To find which of 9 crystals of the Cu3Au type that contain tin has a shear modulus of 23.9 GPa within 2.0 GPa, I calculated the shear modulus for one candidate at a time with r2SCAN in VASP.

From earlier calculations we already know the mean nearest-neighbour distance of each candidate:

```
candidate  mean nearest-neighbour distance (Å)
Mn3Sn                                    2.868
Mg3Sn                                    3.144
La3Sn                                    3.569
ThSn3                                    3.355
Pt3Sn                                    2.849
CeSn3                                    3.319
Ni3Sn                                    2.609
Ti3Sn                                    2.940
LaSn3                                    3.389
```

Among crystals of the Cu3Au type that contain tin, a larger mean nearest-neighbour distance has mostly gone together with a lower shear modulus in earlier results, and we can use that to pick candidates.

For Ni3Sn, the first one tried, the shear modulus is 86.8 GPa. The result is above the target, so I moved to a crystal with a larger mean nearest-neighbour distance, namely La3Sn (3.569 Å). That gives 24.0 GPa. So this crystal is the one, found after two runs.